To find the strain along [001] under uniaxial stress at which the volume per atom of NiSi2 (fluorite) is 13.50 Å³, within 0.01 Å³, I ran a series of calculations with PBE in VASP. Runs are possible only at -2.4, -1.2, 0, +1.2 and +2.4 %, so that is the set of settings to choose from.

The first run, at 0 %, gave 13.44 Å³.

The value so far was too low, and since stretching a crystal usually gives it more volume, the next setting had to lie on the side that corrects this. I chose +2.4 %, which gave 13.50 Å³. This run, at +2.4 %, gave 13.50 Å³, which is close enough to 13.50 Å³, and so two runs were enough.